Here the question is which of 14 crystals that contain sodium reaches a band gap of 0.538 eV, within 0.100 eV. The candidates are calculated with LDA in VASP 6.6.1, one at a time. These calculations start from structures that had been relaxed with PBE, not with the method used for the values themselves.

Each candidate's mean atomic mass is known in advance. The values are as follows.

| candidate | structure | mean atomic mass (u) |
|---|---|---|
| NaHg2 | P6/mmm | 141 |
| NaLiPdH4 | I-4m2 | 20 |
| KNaAu2 | P4/mmm | 114 |
| NaCaAsO4 | Pnma | 29 |
| Na3Bi2PS6 | P-3m1 | 59 |
| Na2CdPb | F-43m | 91 |
| NaCrSe2 | R-3m | 58 |
| NaF | rock salt | 21 |
| NaScAg2AsP | P321 | 65 |
| NaLiNb2Se6 | R32 | 69 |
| KNaNbSe2 | P3m1 | 63 |
| Na3Ag2F5 | Immm | 38 |
| Ba2NaReO6 | Fm-3m | 58 |
| NaCdAsO4 | Pnma | 39 |

For crystals that contain sodium, a higher mean atomic mass has mostly gone together with a smaller band gap in earlier results. We use this to decide which candidate to try.

For the first candidate, NaLiNb2Se6, the band gap is 0.000 eV. Below the target: a lower mean atomic mass is needed, and NaCrSe2, at 58 u, gives 0.563 eV. Since the result lies within the tolerance of the target, this is the crystal we were searching for.